### Control of the density of TaNb3Co8 (R3m) by strain along [0001] under uniaxial stress

SevenNet-l3i5 calculations with SevenNet locate the strain along [0001] under uniaxial stress giving TaNb3Co8 (R3m) a density of 10.120 g/cm³ (tolerance 0.004 g/cm³). Calculations are available only at -0.8, 0, +0.8 and +1.6 %.

The run at 0 % returns 10.093 g/cm³.

The current value is too low, and stretching a crystal usually lowers its density. The search therefore moves to −0.8 %, with 10.121 g/cm³.

This is within tolerance, and the search ends.

Between the runs, interpolation gives about −0.771 % for exactly 10.120 g/cm³.